For MoSeS (single layer), the biaxial strain in its plane is changed until the maximum zone-centre phonon frequency without LO shift is 388 cm⁻¹, within 2 cm⁻¹. All runs are done with GFN1-xTB in tblite. Only the values -3, -1.5, 0, +1.5 and +3 % can be sampled in the calculations.

The search begins at 0 %, which gives 374 cm⁻¹.

The value is too low. A second run, at +1.5 %, is needed to see which way to go. It gives 366 cm⁻¹.

A linear estimate from the last two runs puts the target near -2.6 %. The closest setting is -3 %. It gives 388 cm⁻¹.

This is within the tolerance of the target. The search ends here.